Target: change in volume per atom of -2.78 % ± 0.20 % among 11 gold-doped crystals. Candidates are calculated one by one with r2SCAN in VASP. The candidates and their distances to the site's neighbours, as found in earlier calculations, are as follows.

| candidate | crystal structure | defect | mean distance to neighbours (Å) |
|---|---|---|---|
| MgZnGeO4 | Imma | Au-doped, cell of 28 atoms | 2.27 |
| NiSi | Pmmn | Au-doped, cell of 32 atoms | 2.59 |
| ZnSnSb2 | I-42d | Au-doped, cell of 32 atoms | 2.66 |
| Ag2HgSiTe2Se2 | C2 | Au-doped, cell of 32 atoms | 2.73 |
| MgO | rock salt | Au-doped, cell of 32 atoms | 2.26 |
| CaMg3H8 | Immm | Au-doped, cell of 24 atoms | 1.91 |
| Ta2O5 | Cmmm | Au-doped, cell of 28 atoms | 1.98 |
| Mg2Cd3Ag3 | P-6m2 | Au-doped, cell of 24 atoms | 2.95 |
| Mg | fcc | Au-doped, cell of 27 atoms | 3.07 |
| Ag | fcc | Au-doped, cell of 27 atoms | 2.91 |
| RuGe | CsCl type | Au-doped, cell of 32 atoms | 2.71 |

In earlier results for gold-doped crystals, distance to the site's neighbours and change in volume per atom mostly move in opposite directions: a larger distance to the site's neighbours goes with a smaller change in volume per atom. The next candidate is chosen on that basis.

The search starts at Au-doped Mg2Cd3Ag3, which gives a change in volume per atom of -1.10 %.

To bring the value down, Au-doped Mg is chosen for its larger distance to the site's neighbours (3.07 Å). Result: -2.73 %.

The result is close enough to -2.78 %, and the search ends with this crystal.